Out of 8 crystals of space group I4_1md, which one has a formation energy of -0.5301 eV/atom (within 0.0500 eV/atom)? To find out, we calculated the formation energy for the candidates one after the other, using PBEsol in VASP 6.6.1. For each candidate, the mean nearest-neighbour distance is known from previous calculations:

\begin{tabular}{lr}
\hline
candidate & mean nearest-neighbour distance (Å) \\
\hline
TaMoO4 & 1.98 \\
SnSiO4 & 1.81 \\
BaInBi & 3.22 \\
CaPdTe & 2.80 \\
SiCO4 & 1.42 \\
LaRhAs & 2.68 \\
V2SO2 & 1.95 \\
NbNO & 1.93 \\
\hline
\end{tabular}

To pick candidates, we used a trend from earlier results for crystals of space group I4_1md. There, a larger mean nearest-neighbour distance mostly comes with a higher formation energy. We started with SiCO4, which gives -1.8658 eV/atom. This is lower than we want, so we went to LaRhAs, whose mean nearest-neighbour distance of 2.68 Å is larger. We get -1.1404 eV/atom. This is too low, so next we tried a crystal with a larger mean nearest-neighbour distance: BaInBi, whose mean nearest-neighbour distance is 3.22 Å. It gives -0.5562 eV/atom. That is close enough, so this is the one.